At what biaxial strain in the (0001) plane does the maximum zone-centre phonon frequency without LO shift of SiC (P6_3mc) come to 909.9 cm⁻¹, give or take 1.0 cm⁻¹? This search answers the question with PBEsol calculations run in Quantum ESPRESSO. Runs are available at -2.4, -1.6, -0.8 and 0 % and at no other settings.

The search opens with a run at -0.8 %, which gives 918.4 cm⁻¹. Since the result is above the target and one run gives no direction, we add a run at -1.6 %, which yields 927.4 cm⁻¹. From the last two results, a linear estimate places the target at roughly -0.04 %. The run at 0 %, the nearest available setting, yields 910.0 cm⁻¹. That is within the tolerance, and the search stops here, after three runs in total.